# Finding the share of Si replaced by Ge that gives Si (diamond) the wanted Young's modulus

The task is to find out at which share of Si replaced by Ge the Young's modulus of Si (diamond) equals 116.5 GPa, within 2.0 GPa, using calculations with PBEsol in GPAW. The available settings are 0, 25, 50, 87.5 and 100 %, and runs can only be done at these values.

The calculation at 87.5 % comes first and gives 122.8 GPa. Too high. To see which way the value moves, we need a second run, this time at 25 %. It gives 143.7 GPa. We went the wrong way with the last step, so we switch to the other side and run at 100 %. This gives 115.9 GPa. This result is within the tolerance, and we are done after three runs.

For an overview, the following table collects all the runs in the order they were carried out.

\begin{tabular}{lr}
\hline
share replaced (\%) & Young's modulus (GPa) \\
\hline
87.5 & 122.8 \\
25 & 143.7 \\
100 & 115.9 \\
\hline
\end{tabular}